The aim was to find the biaxial strain in the (0001) plane that brings the strain normal to the plane of Ti3GeC2 (P6_3/mmc) to 1.450 %, within 0.100 %. The calculations used PET-OMAD-S in UPET 0.3.1. No setting other than -2.4, -1.2, +1.2 and +2.4 % is accessible to the calculations.

The starting point was +2.4 %, which gave -1.397 %. So far the result is too low. It is known that a crystal that is stretched in a plane usually gets thinner across it. The search therefore moves to +1.2 %. There the value is -0.711 %. From the last two runs, a linear estimate puts the target at about -2.6 %. The run at the nearest setting, -2.4 %, yielded 1.454 %. This lies within the tolerance of the target value. No further runs are needed.